Reaching a target effective hole mass in WMoS4 (Cm) by varying the biaxial strain in the (100) plane

Goal: an effective hole mass of 0.738 mₑ for WMoS4 (Cm), within 0.010 mₑ, by choosing the biaxial strain in the (100) plane. Method: PBE, run in CP2K 2026.2. Structure relaxation was done separately, with r2SCAN+D3(BJ). Runs are available only at -3.6, -2.4, -1.2 and 0 %.

The starting point is 0 %. There the value is 0.700 mₑ. The first run used an extreme setting. Its value is too low. Only settings on one side remain. The next run uses -1.2 %. It gives 0.759 mₑ. The search ends without a match. Settings -1.2 % and 0 % sit next to each other. Their results enclose 0.738 mₑ. Neither is close enough. The best run is -1.2 %, giving 0.759 mₑ. A linear estimate places the target at about -0.8 %.